This search concerns Sc2AlInN4 (Pmmm): which pressure brings its change in volume per atom to −4.4 %, within 0.3 %? Each run is a calculation with PET-MAD-S 1.6 in UPET. Runs can be carried out at the following settings only: 5, 10, 15 and 20 GPa.

The search begins at 20 GPa, with a result of −7.8 %.

The first value, obtained at the extreme setting, falls short of the target. Only one side is left open, and the next run, with 10 GPa, gives −4.3 %.

The target is −4.4 %, and this result falls within the tolerance. The search ends after two runs.

An interpolation between the runs places the exact target of −4.4 % at about 10.29 GPa.